Finding the right biaxial strain in the (110) plane for the strain normal to the plane of ZrW2 (cubic Laves)

You wanted to know what biaxial strain in the (110) plane brings the strain normal to the plane of ZrW2 (cubic Laves) to 0.480 %, give or take 0.090 %. I ran MACE-MPA-0 calculations in MACE 0.3.16 to find out. I should mention that I'm limited to -1, -0.5, +0.5 and +1 %, and runs at any other setting aren't possible.

The first run, at +1 %, gave −0.903 %. Because a crystal that is stretched in a plane usually gets thinner across it, a value that is too low tells you which side of the range to search. I therefore went to −0.5 % and got 0.462 %. That falls within the tolerance, so no further runs were needed.